## Strain along [100] under uniaxial stress as a means of setting the volume per atom of Si3Ge (C2/m)

Calculations with PBE, run in GPAW, are used to locate the strain along [100] under uniaxial stress at which the volume per atom of Si3Ge (C2/m) comes to 21.37 Å³, with a tolerance of 0.02 Å³. Calculations are available at -1.5, -0.75, 0, +0.75 and +1.5 % and at no other settings.

A first calculation is made at 0 % and returns 21.27 Å³. The value so far is too low. Since stretching a crystal usually gives it more volume, the next setting is +1.5 %, which gives 21.48 Å³. Drawing a straight line through the two latest points, one expects the target at roughly +0.71 %. At +0.75 %, the nearest setting available, the calculation gives 21.38 Å³. With this result inside the tolerance, the search stops here, having taken three runs.

Each of the runs discussed so far appears in the table that follows, arranged in order of execution.

```
strain (%)  volume per atom (Å³)
0                          21.27
1.5                        21.48
0.75                       21.38
```